We want to find the share of Ge replaced by Si at which Ge2N2O (Imm2) has a lattice parameter b of 9.3232 Å, give or take 0.0200 Å. The runs use PBE in VASP. Calculations are possible at 0, 25, 50, 75 and 100 %, and at no other settings.

To begin, we calculate at 25 %. The result is 9.2260 Å.

We are below the target, but one run does not give us a slope. At 0 %, the next run gives 9.3250 Å.

This is within the tolerance of the target, so the search stops here.